For GdS (rock salt), we are looking for the biaxial strain in the (11-20) plane that gives an in-plane stress of 3.7 GPa within 0.4 GPa. Each run is a SevenNet-0 calculation in SevenNet 0.13.0. Only -3, -1.5, +1.5 and +3 % are open to us as settings for the runs.

Starting from -1.5 %, we get -2.0 GPa.

So far the result is too low. Since more stretching needs more tensile stress, we moved to +3 % next, and that gave 3.6 GPa. With that inside the tolerance, we can stop. The search used two runs altogether.